**A worked search: ionisation energy across films that contain lithium**

This example shows how to search 15 films that contain lithium for an ionisation energy of 8.466 eV, to within 0.100 eV, by calculating the ionisation energy of one candidate at a time with HSE06 in VASP 6.6.1. Before these calculations, the crystal structures were relaxed with a different method, PBE. Earlier calculations give the band gap for every candidate, as shown here.

```
candidate           crystal structure                    film  band gap (eV)
LiP5(100)                      Pna2_1                   5.3 Å           1.34
Li2HIO(001)                      Pnma                  13.2 Å           4.77
Li4BrCl3(11-20)                  R-3m                   9.3 Å           5.69
LiMgH3(11-20)                     R3c                   7.4 Å           3.96
Li2Ga2Se3S(11-20)                   –   8 Å, S at the surface           2.36
LiGaSe2(11-20)                    R3m                  16.2 Å           1.60
Li3LaSbP(11-20)                  P3m1                   8.9 Å           1.34
Li4AgCl5(100)                  I4/mmm                   3.7 Å           4.75
LiCl(10-10)                  wurtzite                  10.2 Å           7.05
LiI(10-10)                   wurtzite                   4.0 Å           5.70
Li4SeS(11-20)                    R-3m                   4.2 Å           4.10
Li3PSe4(100)                    I-42m                  11.9 Å           2.32
Li2Ga2TeSe3(11-20)                  –  8 Å, Te at the surface           2.13
LiScS2(11-20)                    R-3m                   7.4 Å           3.09
Li3Bi(10-11)                 P6_3/mmc                  11.2 Å           1.13
```

Earlier results for films that contain lithium show that those with a larger band gap mostly have a higher ionisation energy. We use this to guide our choice.

First, Li4SeS(11-20): the calculation gives 5.838 eV.

The result is below the target, so the next candidate should have a larger band gap. We choose LiI(10-10), with 5.70 eV, and get 7.356 eV.

A linear estimate from the last two results suggests a band gap of about 6.87 eV. Among those left, LiCl(10-10) is nearest at 7.05 eV. Its result is 8.498 eV.

That is close enough to the target of 8.466 eV, so the search ends with this crystal.